For W3MoO12 (P4), we need the biaxial strain in the (001) plane at which its minimum direct gap comes to 0.980 eV within 0.030 eV. We find it with PW91+U runs in VASP. Before these calculations, the crystal structures were relaxed with PBE. Any run has to use one of -3, -2, -1 and 0 %.

We start at 0 % and obtain 0.688 eV. Starting from an extreme setting left just one direction open once the first value proved too low. Next in line is −2 %, which yields 1.221 eV. A straight line through the last two runs reaches the target at about −1.1 %. The nearest available setting is −1 %, which gives 0.963 eV. This lies within the tolerance of the target, so the search ends after three runs.